Search over pressure for a target volume per atom in H5C9Cl (P-1)

The aim here is to find the pressure at which H5C9Cl (P-1) has a volume per atom of 8.44 Å³, within 0.08 Å³. The volume per atom was calculated with rVV10 in VASP 6.6.1. Runs could be performed only at 0, 2, 4 and 6 GPa.

Starting at 0 GPa, we obtain 10.14 Å³. Our value is too high. We know that pressure lowers the volume per atom, so the next setting to try is 2 GPa, and it yields 9.27 Å³.

The linear estimate based on the last two runs is about 3.9 GPa. At 4 GPa, the nearest setting available, the result is 8.80 Å³. Fitting a straight line to the last two points gives an estimate of about 5.5 GPa. The next run is at the nearest available setting, 6 GPa, and gives 8.45 Å³. The result falls within the tolerance, which completes the search after four runs.

For reference, every run discussed so far is collected in the following table in the order it was made.

\begin{tabular}{lr}
\hline
pressure (GPa) & volume per atom (Å³) \\
\hline
0 & 10.14 \\
2 & 9.27 \\
4 & 8.80 \\
6 & 8.45 \\
\hline
\end{tabular}